**Target density among crystals of space group P4/nmm**

The aim is to find, among 14 crystals of space group P4/nmm, one with a density of 10.14 g/cm³ (tolerance 0.30 g/cm³). Candidates are calculated one by one using PET-MAD-S 1.6 in UPET 0.3.1.

Each candidate's mean atomic mass, known in advance, is as follows.

| candidate | mean atomic mass (u) |
|---|---|
| NbPd | 100 |
| KMgSb | 62 |
| PbClF | 87 |
| KCdSb | 91 |
| KZnBi | 104 |
| NaZnSb | 70 |
| NbPdGe | 91 |
| CuW | 124 |
| CaCdPF | 51 |
| LiBe2Ge2 | 34 |
| SrAgSeCl | 77 |
| CuBiSeO | 92 |
| CsNaSe | 78 |
| TiCd | 80 |

The choice was guided by earlier results for crystals of space group P4/nmm: where the mean atomic mass is higher, the density is mostly higher as well. The search begins with NaZnSb, whose density comes out at 4.83 g/cm³. As the result falls short of the target, the next candidate has a higher mean atomic mass. NbPd (100 u) yields 9.98 g/cm³. This crystal is therefore the one sought, and the search ends here.